**Finding a target surface energy among films with (110) faces**

Which of these 12 films with (110) faces has a surface energy of 2.528 J/m², within 0.080 J/m²? Each candidate is calculated in turn, with PET-OMat-S+D3(BJ) in UPET.

Earlier calculations give the mean nearest-neighbour distance of each candidate:

```
candidate      crystal structure    film  mean nearest-neighbour distance (Å)
CsTlICl(110)                P4mm   6.8 Å                               3.1317
Sc2Si2O7(110)               C2/m  10.1 Å                               1.7159
YSc3InN5(110)               I4mm   6.9 Å                               2.2210
ZnSnSb2(110)               I-42d   6.8 Å                               2.6989
ZrPtSi(110)         half-Heusler   6.4 Å                               2.5349
MgSiN2(110)                I-42d   8.2 Å                               1.7942
RhSb3(110)                  Im-3  16.3 Å                               2.5891
CsCl(110)              rock salt  12.5 Å                               3.4201
CdSe(110)            zinc blende   6.6 Å                               2.6186
AgGaS2(110)                I-42d   8.2 Å                               2.3065
InAgS2(110)                I-42d   4.1 Å                               2.4375
GaSb(110)            zinc blende   4.4 Å                               2.6314
```

In films with (110) faces, the surface energy is mostly lower where the mean nearest-neighbour distance is larger. Earlier results show this, and we use it to choose.

For GaSb(110), the first candidate, the calculation gives 0.585 J/m². The value falls short. The choice moves to a smaller mean nearest-neighbour distance: MgSiN2(110), at 1.7942 Å. It gives 2.533 J/m². This crystal matches the target 2.528 J/m². The search stops after two runs.